Working out the biaxial strain in the (0001) plane needed for a given maximum zone-centre phonon frequency without LO shift in In3AsP2 (P3m1)

We used tblite with GFN1-xTB to work out which biaxial strain in the (0001) plane gave In3AsP2 (P3m1) a maximum zone-centre phonon frequency without LO shift of 336.9 cm⁻¹, allowing 0.5 cm⁻¹ either way. Only the settings -1.5, -0.75, 0, +0.75 and +1.5 % are admissible for the calculations.

At +1.5 %, the starting point, the calculation gave 332.5 cm⁻¹. That first run, at the outermost setting, gave a value that was too low. Nothing lay past it, so we went the other way to 0 %, and the result was 336.7 cm⁻¹. This result was close enough to the target of 336.9 cm⁻¹, and the search ended after two runs.